To find the biaxial strain in the (0001) plane for which the density of CdHgS2 (P3m1) is 6.37 g/cm³ (within 0.01 g/cm³), I ran a series of Stillinger-Weber calculations in LAMMPS. Only -1.2, 0, +1.2 and +2.4 % can be used as settings.

Starting at +2.4 %, I obtain 6.08 g/cm³.

I found the value to be too low. As stretching a crystal usually lowers its density, the next setting to try was 0 %, and it gave 6.27 g/cm³.

A straight line through the last two runs reaches the target at about -1.3 %. The nearest available setting is -1.2 %, which gives 6.37 g/cm³.

The value is within the tolerance, so the search was complete after three runs.